The task is to find, among 12 crystals of space group P3m1 that contain sulfur, a crystal with a shear modulus of 10.0 GPa within 0.5 GPa. We calculate one candidate after another with SevenNet-0, using SevenNet. Earlier calculations supply the formation energy for all candidates, and I list them here.

| candidate | formation energy (eV/atom) |
|---|---|
| Cd2SeS | -0.6295 |
| MgZn2CdS4 | -0.8952 |
| ScAgS2 | -1.2310 |
| Mg3TeS2 | -1.1934 |
| Ni2SeS | -0.3472 |
| MnCd2NiS4 | -0.4572 |
| Zn2SeS | -0.7519 |
| Cd6SeS5 | -0.6349 |
| Hg2SeS | -0.1641 |
| Zn2CdHgS4 | -0.5640 |
| Mg3HgS4 | -1.0795 |
| Zn3TeS2 | -0.6383 |

For crystals of space group P3m1 that contain sulfur, earlier results link a higher formation energy to a lower shear modulus in most cases, and this guides the choice.

The first candidate is Zn3TeS2, and its shear modulus is 20.2 GPa. This is above the target, so we pick a crystal with a higher formation energy next: Hg2SeS, with a formation energy of -0.1641 eV/atom. It gives 10.5 GPa. This matches 10.0 GPa within the tolerance, so the search ends here after two runs.